The question is which of 9 crystals that contain tin has a band gap of 3.4 eV, within 0.1 eV. I answer it by calculating the candidates one after another with PBE in ABINIT. The starting point was a set of structures relaxed earlier with r2SCAN.

The candidates are listed below with their known values of mean atomic mass.

```
candidate             structure  mean atomic mass (u)
CsSnI3         cubic perovskite                   126
CaSnO3         cubic perovskite                    41
AgSnPb                     Fmmm                   145
CdSnPb                     Fmmm                   146
Si2SnO6                    C2/c                    30
Si3Sn                      Pmma                    51
Ba4Hf2TiSnO12            I4/mmm                    63
Sc9In2SnB3                P-3m1                    52
SnO2                      I-42d                    50
```

For crystals that contain tin, the band gap is mostly smaller where the mean atomic mass is higher, according to earlier results. This guided my choice.

First I calculated Si3Sn, and the band gap is 0.0 eV. The value is below the target. I therefore chose Si2SnO6, with its lower mean atomic mass of 30 u, and got 3.4 eV. This crystal meets the target of 3.4 eV, and I stopped the search here.